Consider 14 crystals that contain gold. Using LDA in GPAW, we calculate the maximum zone-centre phonon frequency without LO shift candidate by candidate until one reaches 287.9 cm⁻¹ within 8.0 cm⁻¹.

Before any calculation, the mean atomic mass of all candidates is known. It is listed below.

```json
[
  {"candidate": "AuRh3", "structure": "Cu3Au type", "mean atomic mass (u)": 126.43},
  {"candidate": "TiAlAu", "structure": "half-Heusler", "mean atomic mass (u)": 90.61},
  {"candidate": "YAu2", "structure": "I4/mmm", "mean atomic mass (u)": 160.95},
  {"candidate": "Al2Au", "structure": "antifluorite", "mean atomic mass (u)": 83.64},
  {"candidate": "ZrAlAu", "structure": "half-Heusler", "mean atomic mass (u)": 105.06},
  {"candidate": "HfAlAu", "structure": "half-Heusler", "mean atomic mass (u)": 134.15},
  {"candidate": "CsSc3Au2Te6", "structure": "C2/m", "mean atomic mass (u)": 118.94},
  {"candidate": "YAu3", "structure": "Cu3Au type", "mean atomic mass (u)": 169.95},
  {"candidate": "ScAu2", "structure": "I4/mmm", "mean atomic mass (u)": 146.30},
  {"candidate": "Zr2Au", "structure": "I4/mmm", "mean atomic mass (u)": 126.47},
  {"candidate": "LiAuSn2", "structure": "P-3m1", "mean atomic mass (u)": 110.33},
  {"candidate": "GaAuTe2", "structure": "P3m1", "mean atomic mass (u)": 130.47},
  {"candidate": "Li2AuAs", "structure": "Heusler", "mean atomic mass (u)": 71.44},
  {"candidate": "NaAu2", "structure": "cubic Laves", "mean atomic mass (u)": 138.98}
]
```

For crystals that contain gold, earlier results indicate that mean atomic mass and maximum zone-centre phonon frequency without LO shift mostly run against each other. A higher mean atomic mass tends to mean a smaller value of maximum zone-centre phonon frequency without LO shift, and we let this steer the search. The first candidate is CsSc3Au2Te6, and its maximum zone-centre phonon frequency without LO shift comes out as 242.8 cm⁻¹. This is too low, so we turn to a crystal with a lower mean atomic mass: ZrAlAu, whose mean atomic mass is 105.06 u. It gives 263.4 cm⁻¹. Joining the last two results by a straight line, we expect the target near a mean atomic mass of 88.55 u. The closest remaining candidate is TiAlAu, at 90.61 u, which yields 286.3 cm⁻¹. This is the crystal we were looking for, and it took three runs to find it.